To find which of 8 crystals that contain arsenic reached a band gap of 0.18 eV, within 0.02 eV, candidates were calculated singly with LDA in GPAW. Before these calculations, the crystal structures had been relaxed with r2SCAN. The known mean atomic mass of the candidates is shown in the following table.

```
candidate      structure  mean atomic mass (u)
Ga7BAs8               Pm                  68.6
Al2InSb2As            Cm                  81.2
Ga2InAs3            P3m1                  79.8
Al4Ga2AsP5            Cm                  39.8
Ga4In2As5P            Cm                  76.2
TaNb5As6           P-6m2                  91.3
Be2SiSnSb2As2         P1                  69.8
ZnBeSi2As4         I-42m                  53.8
```

Earlier results for crystals that contain arsenic showed that those with a higher mean atomic mass mostly had a smaller band gap, and this guided the choice.

ZnBeSi2As4 was calculated first. Its band gap came to 0.33 eV. The value was too high, pointing to a higher mean atomic mass. The next candidate, Ga7BAs8 with 68.6 u, gave 0.33 eV. Too high, and the search moved to a higher mean atomic mass, choosing Ga4In2As5P (76.2 u), which gave 0.00 eV. Fitting a straight line to the two latest results gave a mean atomic mass of about 72.1 u. The nearest remaining candidate, Be2SiSnSb2As2 with 69.8 u, yielded 0.17 eV. This crystal met the target, and the search ended there.